The aim of this numerical experiment is to find the biaxial strain in the (0001) plane at which the minimum optical phonon frequency of CaAgAs (P-62m) reaches 74.9 cm⁻¹, within 0.6 cm⁻¹, using PET-MAD-S 1.6 calculations in UPET 0.3.1. Runs are available at -1.6, -0.8, 0, +0.8 and +1.6 % and at no other setting.

The first run, at +1.6 %, gives 66.4 cm⁻¹. The extreme setting used in the first run produced a value that was too low, which leaves only one side of the range open. The run with 0 % follows and gives 73.4 cm⁻¹. Moving on in the same direction, as the last step did not go far enough, we calculate at -0.8 % and obtain 76.3 cm⁻¹. No setting reaches the target of 74.9 cm⁻¹ within the tolerance. The results for the neighbouring settings -0.8 % and 0 % lie on either side of it, and -0.8 %, with 76.3 cm⁻¹, is the closer one. A straight line through both results crosses the target at approximately -0.41 %.